The biaxial strain in the (11-20) plane at which the density of Zn3Cd2S5 (R3m) equals 4.61 g/cm³ within 0.01 g/cm³ is sought. Calculations are carried out with Stillinger-Weber in LAMMPS 22 Jul 2025. Calculations can be performed only at -3, -2, -1 and 0 %.

The initial setting is 0 %, for which the calculation gives 4.45 g/cm³.

The next setting is −2 %, since the value so far is too low and stretching a crystal usually lowers its density. The run with −2 % returns 4.56 g/cm³.

A straight line through the last two runs reaches the target at about −2.9 %. The nearest available setting, −3 %, is used next and gives 4.62 g/cm³.

The target is thereby met within the tolerance, so no further runs are made.